We are looking for a crystal among 10 crystals of space group I4/mcm whose maximum atomic spin moment is 1.88 μB, to within 0.10 μB. Each candidate is calculated with PBE in the unnamed code, one after the other. The table below lists the volume per atom of each candidate, taken from earlier calculations.

```
candidate  volume per atom (Å³)
SrRuO3                    12.38
Co2B                       8.70
MnSn2                     19.91
CrSb2                     20.50
Fe2B                       9.00
SrMnF4                    15.24
MnGe2                     14.80
CaMnF4                    13.42
CdCuF4                    12.89
ZnCuF4                    11.20
```

A useful guide comes from earlier results for crystals of space group I4/mcm: where the volume per atom is larger, the maximum atomic spin moment is mostly larger as well. The first candidate is CaMnF4, and its maximum atomic spin moment comes out as 4.15 μB. Since the value is too high, we picked Co2B, which has a smaller volume per atom of 8.70 Å³. The result is 1.08 μB. A linear estimate from the two most recent results gives a volume per atom of about 9.93 Å³. The nearest remaining crystal is Fe2B, with 9.00 Å³, and it gives 1.89 μB. The result lies close enough to 1.88 μB, which makes this crystal the one we wanted. The search ended after three runs.